Question: which of these 9 crystals that contain magnesium reaches a band gap of 2.325 eV, within 0.100 eV? We answer it with MN15 in VASP 6.6.1, one candidate per run. Before these calculations, the structures were relaxed with a different method, r2SCAN.

Each candidate has a known mean atomic mass. You find it in the following table.

\begin{tabular}{lrr}
\hline
candidate & structure & mean atomic mass (u) \\
\hline
Mg2SeS & P-4m2 & 39.9 \\
Mg2SeS & R-3m & 39.9 \\
Mg2SeS & I-42d & 39.9 \\
CaMg2SbN & P4/mmm & 44.9 \\
CaMg2AsN & P4/mmm & 35.5 \\
Mg2SeS & P3m1 & 39.9 \\
MgSO4 & Cmcm & 20.1 \\
CaMg2BiN & P4/mmm & 62.3 \\
CaMg2PN & P4/mmm & 26.7 \\
\hline
\end{tabular}

Which candidate comes next? For crystals that contain magnesium, earlier results help. A higher mean atomic mass there mostly means a smaller band gap. For CaMg2BiN, the first candidate, the band gap is 1.648 eV. The result is too low. Next comes a crystal with a lower mean atomic mass. We take Mg2SeS (P-4m2) (39.9 u) and get 5.034 eV. This is too high. So we pick a crystal with a higher mean atomic mass: CaMg2SbN, with 44.9 u. It gives 2.284 eV. This is the crystal we were looking for.